Among 12 crystals of space group P3m1, we look for one with an effective electron mass within 0.030 mₑ of 0.301 mₑ. Calculations with PBE in VASP are run for one candidate at a time.

The table below lists the band gap of every candidate, taken from earlier calculations.

| candidate | band gap (eV) |
|---|---|
| BeCd3Te2Se2 | 0.400 |
| Mg2Cd2HgS5 | 0.695 |
| Zn2CdSeS2 | 0.541 |
| Al2GaInAs2P2 | 0.739 |
| ZnPb2S3 | 0.959 |
| ScBiO3 | 1.302 |
| Mg4TeSe2S | 1.577 |
| ZnSn2SeS2 | 1.289 |
| AlGa3In2N6 | 0.465 |
| Sr2PH | 1.636 |
| Mg2Zn3CdSe5S | 1.099 |
| Zn5HgS6 | 0.887 |

The choice is guided by earlier results for crystals of space group P3m1, in which a larger band gap mostly comes with a larger effective electron mass.

1. The first candidate is Zn5HgS6, with an effective electron mass of 0.145 mₑ.
2. Since the value is too low, we choose Mg2Zn3CdSe5S, whose band gap is larger, at 1.099 eV. Its result is 0.141 mₑ.
3. The result for Mg2Zn3CdSe5S moved away from the target, against the rule of thumb, so the band gap is not all that counts. The search continues. To bring the value up, we pick a crystal whose band gap is larger: ScBiO3, at 1.302 eV. The result is 0.315 mₑ.

Since this result lies within the tolerance, this crystal is the one sought.